This report tracks a search: we vary the strain along [111] under uniaxial stress for ZnIn2S4 (spinel) until its mean nearest-neighbour distance reaches 2.4313 Å within 0.0008 Å, calculating with PET-OMAD-S in UPET. We restrict the search to -1.6, -0.8, 0, +0.8 and +1.6 %, since the setup allows runs at these settings only.

We begin with a run at -1.6 %, which gives 2.4218 Å.

The result so far is too low. Since stretching a crystal usually moves its atoms apart, the search moves to -0.8 %, which gives 2.4263 Å.

By a linear estimate, the target lies at about +0.09 %. The run at 0 %, the nearest available setting, gives 2.4310 Å.

The value is close enough to 2.4313 Å, so no further runs follow.